To find out which biaxial strain in its plane gives ZrS2 (single layer) an ionisation energy of 6.418 eV, within 0.010 eV, we carry out a series of LDA calculations in SIESTA. Calculations are available only at the following settings: -1, 0, +1 and +2 %.

We begin at 0 % and obtain 6.501 eV. Being above the target, this result calls for a second run to find the trend. At −1 % we obtain 6.423 eV. This is within the tolerance, so the search ends here after two runs.